Which of the crystals that contain tin has the mean nearest-neighbour distance I am after

I am searching 12 crystals that contain tin for a mean nearest-neighbour distance of 2.082 Å, within 0.010 Å, calculating one candidate at a time with rigid-ion Morse in LAMMPS. The mean atomic mass is already known for every candidate and is listed below.

| candidate | structure | mean atomic mass (u) |
|---|---|---|
| SiGe2SnO8 | Cmm2 | 35.0 |
| Al2SnO5 | Cmcm | 31.6 |
| MgSnO3 | Cm | 38.2 |
| Si2GeSnO8 | Pmmm | 31.3 |
| Sc2CoSnO6 | P-6m2 | 36.4 |
| Si2GeSnO8 | Amm2 | 31.3 |
| BaFe2SnO6 | P4/mmm | 46.4 |
| ZrSn3O8 | R-3 | 47.9 |
| MgZnSn2O6 | R3 | 42.3 |
| TiSnO4 | P-3m1 | 38.4 |
| Ba2Sn3O8 | C2/m | 58.4 |
| SiSn3O8 | P2 | 42.7 |

For crystals that contain tin, earlier results suggest that when the mean atomic mass is higher, the mean nearest-neighbour distance is mostly larger as well. That guides my next pick.

I started with SiGe2SnO8 and got 1.864 Å. That falls short, so I went to a higher mean atomic mass with BaFe2SnO6 (46.4 u): 2.085 Å. Good enough: this crystal meets the target, and it took two runs.